You want to know what biaxial strain in the (001) plane brings the volume per atom of TaWO4 (Cmmm) to 11.937 Å³, give or take 0.020 Å³. I find out with PBE in GPAW. I can run the calculations at -1, 0, +1 and +2 % and at no other settings.

I start at +1 % and get 11.789 Å³. At this point the result is too low, and stretching a crystal usually gives it more volume. That points to +2 %, and the run there gives 11.951 Å³. It falls within the tolerance, which ends the search after two runs.